## Finding the biaxial strain in the (001) plane that gives Ta3N5 (Cmcm) a chosen volume per atom

The task is to find the biaxial strain in the (001) plane that brings the volume per atom of Ta3N5 (Cmcm) to 12.417 Å³, within 0.020 Å³. Each run is a PBEsol calculation in VASP 6.6.1. Only the settings -3, -2, -1 and 0 % are open to us.

The search starts at 0 %, which gives 12.710 Å³.

So far the value is too high. We know that stretching a crystal usually gives it more volume. The search therefore moves to −2 %. The result is 12.410 Å³. This falls within the tolerance. No further runs are needed.